This page records a search for the biaxial strain in the (0001) plane that gives NiCl2 (R-3m) an effective hole mass of 1.15 mₑ, within 0.01 mₑ. All runs were made with PBE+D3(BJ) in VASP. The runs are restricted to -3, -2, -1 and 0 %.

The first run is made at -1 %, and 1.21 mₑ is obtained.

Too high a value is found, but one run does not show the direction. A second run at -3 % gives 1.15 mₑ.

Since the tolerance is satisfied, the search stops at this point, after two runs.